Tuning the density of Sc2Ge2O7 (C2/m) by biaxial strain in the (100) plane

Question: at which biaxial strain in the (100) plane does the density of Sc2Ge2O7 (C2/m) reach 4.195 g/cm³, within 0.006 g/cm³? Calculations with rigid-ion Morse in LAMMPS are used to answer it. Runs are available only at -1.5, -0.75, 0, +0.75 and +1.5 %.

Starting at 0 % yields 4.164 g/cm³. Current result: too low. It is known that stretching a crystal usually lowers its density. That points to -1.5 %, which gives 4.229 g/cm³. From the last two points, a linear estimate places the target at about -0.72 %. The run at -0.75 %, the closest setting, returns 4.197 g/cm³. The result meets the target (4.195 g/cm³) within tolerance. Search complete.

Run log, in chronological order:

```
strain (%)  density (g/cm³)
0                     4.164
-1.5                  4.229
-0.75                 4.197
```